### Matching a wanted Debye temperature within a set of crystals of space group Pm-3m

Among 11 crystals of space group Pm-3m, we look for one whose Debye temperature is 235 K, to within 20 K. Each candidate is calculated separately with PET-OMAD-S, using UPET 0.3.1.

The table below summarizes the volume per atom of each candidate, taken from earlier calculations.

```
candidate  volume per atom (Å³)
Na8SeO3                    17.0
Hf4C3N                     12.0
Sc3GaSi                    23.7
ZrIn3N4                    12.6
Zr4C3N                     12.5
BaSr3Cl8                   28.5
Na4HI3                     30.3
Pb4Te3Se                   32.3
Li8TeS3                    16.8
K4IF3                      28.1
Ca4SO3                     16.1
```

Among crystals of space group Pm-3m, a larger volume per atom has mostly gone together with a lower Debye temperature in earlier results. This helps us decide which candidate to try next.

The calculation for Na8SeO3 comes first and gives 375 K. The result is above the target. We therefore choose a candidate with a larger volume per atom, namely Sc3GaSi at 23.7 Å³, and obtain 398 K. The result for Sc3GaSi moved away from the target, against the rule of thumb, so the volume per atom is not all that counts. We continue the search. We are above the target, and a crystal with a larger volume per atom comes next: Na4HI3, at 30.3 Å³. Its result is 185 K. From a linear estimate based on the last two runs, the target should lie at a volume per atom near 28.8 Å³. The closest candidate left is BaSr3Cl8, with 28.5 Å³. Its result is 217 K. This crystal is the one we were looking for, so the search ends here.